Screening crystals that contain sulfur by maximum zone-centre phonon frequency without LO shift

Which of 13 crystals that contain sulfur has a maximum zone-centre phonon frequency without LO shift of 267 cm⁻¹, within 10 cm⁻¹? You calculate the maximum zone-centre phonon frequency without LO shift for one candidate at a time with PBE in VASP 6.6.1. The following table shows, for each candidate, the volume per atom that earlier calculations report.

| candidate | volume per atom (Å³) |
|---|---|
| Y3BePS4 (P-43m) | 22.52 |
| Zn2Hg2SeS3 (P3m1) | 24.31 |
| BaNa2S2 (P-3m1) | 27.39 |
| Al5AuS8 (F-43m) | 18.73 |
| Hg5Se2S3 (R3m) | 28.51 |
| Zn5TeS4 (I-4m2) | 21.89 |
| Cd4SeS3 (Pmm2) | 26.98 |
| Hg3S2Cl2 (I2_13) | 27.89 |
| RbYS2 (R-3m) | 27.66 |
| Zn5CdSe2S4 (P3m1) | 22.24 |
| Zn4SeS3 (P3m1) | 21.02 |
| Zn2BeHgS4 (P3m1) | 20.21 |
| La2CdS4 (spinel) | 29.18 |

Earlier results for crystals that contain sulfur show that a larger volume per atom mostly goes with a lower maximum zone-centre phonon frequency without LO shift. We use this to choose the next candidate.

Zn5CdSe2S4 comes first, with a maximum zone-centre phonon frequency without LO shift of 324 cm⁻¹. The result lies above the target. You move to a larger volume per atom and pick Zn2Hg2SeS3 (24.31 Å³), which yields 310 cm⁻¹. The value is too high. Next is Cd4SeS3, whose volume per atom of 26.98 Å³ is larger, and the result is 274 cm⁻¹. That matches the target of 267 cm⁻¹, and the search ends after three runs.